The pressure is sought at which the lattice parameter c of SnO (Cmc2_1) comes to 11.461 Å (tolerance 0.040 Å). Method: PBE+D3(BJ) in VASP. The search is restricted to the settings 0, 1.5, 3 and 6 GPa.

First, at 0 GPa, the result is 11.872 Å.

Because pressure usually shortens the lattice parameters, a value that is too high calls for 3 GPa. Result: 11.445 Å.

This lies within the tolerance. Done after two runs.